Question for this entry: at which strain along [11-20] under uniaxial stress does the longitudinal speed of sound of YHSe (P-6m2) come to 5.59 km/s (within 0.01 km/s)? I answer it with PBEsol runs in Quantum ESPRESSO 7.5. My runs have to be done at one of 0, +0.8, +1.6 and +2.4 %.

Starting at 0 %, I get 5.62 km/s. My starting point was already at the end of the range, and the result there was too high. That leaves only one direction to go, so the next run was +1.6 %, which gave 5.55 km/s. A straight line through the last two runs reaches the target at about +0.69 %. The nearest setting available is +0.8 %, which gives 5.59 km/s. Close enough to 5.59 km/s. Search done.